The biaxial strain in the (001) plane at which AlBN2 (P-4m2) reaches a chosen minimum optical phonon frequency

The aim of this search is to find the biaxial strain in the (001) plane at which the minimum optical phonon frequency of AlBN2 (P-4m2) reaches 424 cm⁻¹, within 1 cm⁻¹. The question is answered with LDA calculations in VASP 6.6.1. It should be kept in mind that the runs are restricted to the settings -3.6, -2.4, -1.2 and 0 %.

The initial run is made at 0 % and gives 431 cm⁻¹. With the first run at an extreme setting and its value too high, all remaining choices lay on one side. Of these, −1.2 % was taken next. Its result was 428 cm⁻¹.

A straight line through the last two results reaches the target at about −2.8 %. The nearest available setting is −2.4 %, which gives 424 cm⁻¹. With this result the target of 424 cm⁻¹ is met within the tolerance, and the search ends.